### A crystal with a set ionisation energy, chosen from films that contain yttrium

Which of 11 films that contain yttrium has an ionisation energy of 7.68 eV, within 0.10 eV? The ionisation energy is calculated with r2SCAN in VASP, one candidate at a time. Earlier calculations provide the band gap for every candidate, as listed in the table.

```
candidate	crystal structure	film	band gap (eV)
YTeCl(11-20)	P6_3mc	6.4 Å	1.88
Cs2YAgF6(110)	Fm-3m	13.3 Å	3.06
NaYS2(11-20)	R-3m	5.9 Å	2.04
YAsO4(001)	I4_1/a	5.6 Å	4.56
YNbO4(010)	C2/c	16.4 Å	3.82
YAuO2(10-10)	P6_3/mmc	12.2 Å	3.01
YAuSn(110)	half-Heusler	4.7 Å	0.42
RbYS2(11-20)	R-3m	4.1 Å	3.49
YGaIn2N4(010)	Cm	5.4 Å	0.79
YPO4(110)	I4_1/amd	4.9 Å	5.07
Ba2YNbO6(110)	Fm-3m	9.0 Å	2.72
```

Since earlier results for films that contain yttrium show a larger band gap mostly going with a higher ionisation energy, the band gap is used to guide the choice.

Starting with YTeCl(11-20), the calculation gives 5.16 eV.

This is too low, so a crystal with a larger band gap is next: YAsO4(001), whose band gap is 4.56 eV. It gives 7.72 eV.

The search ends here, as this crystal is the one that was looked for.